Among 15 crystals of space group Pm, a crystal with a formation energy of −0.25 eV/atom within 0.04 eV/atom is sought. The candidates are calculated one after another with PET-OMAD-S in UPET. The following table lists the candidates together with their volume per atom, taken from earlier calculations.

```
candidate	volume per atom (Å³)
Ta3Nb5N8	10.4
Cd3Pd3Bi2	20.1
Al2GaInSb3As	28.5
Ag6AsPS8	21.2
Sc4Ga3PN8	12.3
TiPd2PtSi4	14.8
Ga2InBP4	18.9
Ge2SiN4	11.7
AlGaAsP	21.5
Pt3WSi4	14.8
Al2Ga2In4Sb3As5	27.8
Al5In3Sb3As2P3	25.9
Al8Sb3As2P3	24.0
Ti3TaSi4	14.6
Ti4B3C	10.0
```

For crystals of space group Pm, it is known from earlier results that the formation energy is mostly higher where the volume per atom is larger. This relation served as a guide in the search. The first candidate is Pt3WSi4, for which a formation energy of −0.56 eV/atom is obtained. The value is too low, and Cd3Pd3Bi2, having a larger volume per atom of 20.1 Å³, is therefore examined. It gives −0.22 eV/atom. This crystal is therefore the one that was sought, and the search was concluded after two runs.